Which of 11 crystals that contain iridium has a shear modulus of 51.03 GPa, within 5.00 GPa? The shear modulus is calculated with MACE-MPA-0 in MACE, one candidate at a time. Earlier calculations give the volume per atom for every candidate, as listed below.

| candidate | structure | volume per atom (Å³) |
|---|---|---|
| Rb4CuIrC4 | P-3m1 | 26.13 |
| CaIrSO2 | P4/mmm | 15.26 |
| FePtIr6 | P4/mmm | 14.33 |
| CoIr2RuSi8 | P4mm | 14.85 |
| NbIr2MoSi2 | Pmn2_1 | 14.49 |
| IrRu3O8 | C2/m | 11.00 |
| Co5IrW2 | Amm2 | 12.20 |
| AlCuIr | P3m1 | 13.68 |
| Al7Cu4Ir | Pmmm | 16.20 |
| Mn3AlIr4 | Im-3m | 14.03 |
| CoNi5PdIrSi8 | Pm | 12.68 |

To choose among the candidates, we use what earlier results for crystals that contain iridium show: a larger volume per atom mostly comes with a lower shear modulus.

The search starts with Mn3AlIr4, which gives 83.14 GPa. That is too high, so the next candidate has a larger volume per atom: Al7Cu4Ir, with 16.20 Å³. It gives 51.75 GPa. That is within the tolerance of the target, and this crystal is the one we wanted.